We look for the biaxial strain in the (110) plane at which Al2CoNi (P4/mmm) has a Fermi velocity of 4.099 ×10⁵ m/s, within 0.020 ×10⁵ m/s. The runs use PBEsol in VASP. Only the following settings are available for calculation: -3.6, -2.4, -1.2 and 0 %.

The search begins at 0 %, where the value is 4.045 ×10⁵ m/s. The first run lies at a limit of the range, and its result is too low. Only one direction is left. The run at −2.4 % gives 4.267 ×10⁵ m/s.

Since the target falls between the values at −2.4 % and 0 %, the run at −1.2 % comes next. The result is 4.086 ×10⁵ m/s. This meets the target 4.099 ×10⁵ m/s within the tolerance. The search ends, having taken three runs.